# In search of the right pressure: the volume per atom of MgZnO2 (R3m)

Calculations with rigid-ion Morse, performed in LAMMPS, are used to locate the pressure at which MgZnO2 (R3m) has a volume per atom of 11.9 Å³, within 0.1 Å³. Calculations are available only at the following settings: 0, 3, 6 and 12 GPa.

A first calculation at 12 GPa yields 11.0 Å³. It is well established that pressure lowers the volume per atom. As the current result was too low, the setting 6 GPa was the sensible next choice, and it returned 11.4 Å³. A linear estimate from the two most recent results points to roughly -1.5 GPa. The closest setting that can be used is 0 GPa, and it yields 11.9 Å³. That is close enough to the target of 11.9 Å³, so the search stops after three runs.